A search through crystals of space group P4/nmm for a wanted value of longitudinal speed of sound

Among 9 crystals of space group P4/nmm, one with a longitudinal speed of sound of 5.12 km/s, within 0.04 km/s, is to be found. Candidates are calculated one by one with EAM in LAMMPS.

The following table gives the known mean atomic mass of each candidate.

| candidate | mean atomic mass (u) |
|---|---|
| CoNiPt | 104 |
| CoCu | 61 |
| CoAg | 83 |
| CoNiPt4 | 150 |
| Cu2Ag3 | 90 |
| NiPd | 83 |
| AgPb | 158 |
| Ta4Co2WMo | 140 |
| Ti2NiCu | 54 |

We can be guided by a trend seen before in crystals of space group P4/nmm: those with a higher mean atomic mass mostly have a lower longitudinal speed of sound.

The first candidate is CoCu, and its longitudinal speed of sound comes out as 4.90 km/s.

We are below the target, so we move to Ti2NiCu, with a lower mean atomic mass of 54 u. Its result is 5.11 km/s.

The result fits the target of 5.12 km/s, so this is the crystal we wanted. In all, the search took two runs.